## Target mean nearest-neighbour distance for HfSnS4 (P3m1): a search over the share of S replaced by Se

To find the share of S replaced by Se for which the mean nearest-neighbour distance of HfSnS4 (P3m1) is 2.693 Å (within 0.007 Å), I ran a series of MACE-MPA-0+D3(BJ) calculations in MACE. Only 0, 37.5, 50, 87.5 and 100 % can be used as settings.

The first run, at 37.5 %, gives 2.588 Å. The value is too low. Since one run alone does not indicate the direction, I tried 87.5 % next and obtained 2.655 Å. The last step went in the right direction but not far enough, so I continued to 100 %. It gives 2.692 Å. This is within the tolerance of the target, so I stopped the search here.